The surface energy of TiAu2 (I4/mmm) is to be brought to 1.342 J/m², within 0.010 J/m², by adjusting the thickness of a film with (100) faces. Each setting is calculated with MACE-MPA-0 using MACE. Calculations are available only at the following settings: 3.4, 5.1, 6.8 and 8.5 Å.

The search begins at 8.5 Å, which gives 1.553 J/m². The search proceeds to 5.1 Å and obtains 1.530 J/m². This follows from the first run, made at the edge of the range, having returned too high a value, which left only one side to explore. That moved towards the target without reaching it, so the search goes further, to 3.4 Å, which gives 1.340 J/m². As this falls within the tolerance, the search is complete.

All of the runs mentioned so far are collected below, in the sequence in which they were made.

| thickness (Å) | surface energy (J/m²) |
|---|---|
| 8.5 | 1.553 |
| 5.1 | 1.530 |
| 3.4 | 1.340 |